Out of 9 crystals of space group P1, one is sought whose band gap equals 1.055 eV within 0.200 eV. The band gap is computed candidate by candidate with WC in Quantum ESPRESSO 7.5. All calculations start from structures that had been relaxed with PBEsol.

The following table gives the known mean atomic mass of each candidate.

```
candidate      mean atomic mass (u)
Al3Ga2InAs3P3                 54.41
Ga2In4Sb3AsP2                 91.74
ZrTi2Si3O12                   25.73
Li6Sb2Se3S3                   44.16
Na6Li2HfO6                    28.42
K8TiPbO8                      38.66
SiO2                          20.03
ZrHf2Si3O12                   40.25
NaLi7HfO6                     23.07
```

Among crystals of space group P1, a higher mean atomic mass mostly goes with a smaller value of the band gap, according to earlier results. The search uses this relation.

For the first candidate, K8TiPbO8, the band gap is 1.956 eV. The target lies below this value. The next crystal should have a higher mean atomic mass, and Li6Sb2Se3S3, at 44.16 u, is chosen. Its result is 1.827 eV. This result is too high. A crystal with a higher mean atomic mass is taken next. This is Al3Ga2InAs3P3, with a mean atomic mass of 54.41 u, and it gives 0.995 eV. With this result the sought crystal is found. The search is complete.